Problem: find the biaxial strain in the (0001) plane for which the band gap of K2GeF6 (P-3m1) is 5.644 eV, within 0.006 eV. Method: calculations with vdW-DF-cx, carried out in SIESTA. We are restricted to runs at -1.2, 0, +1.2 and +2.4 %.

At +2.4 %, the first calculation gives 5.511 eV.

Next comes +1.2 %, which gives 5.556 eV. It is chosen because the first run, made at the extreme setting, gave a value that was too low, so only settings on the opposite side are left to try.

A straight line through the last two runs reaches the target at about -1.1 %. The nearest available setting is -1.2 %, which gives 5.641 eV.

Since this value lies within the tolerance, no further run is needed.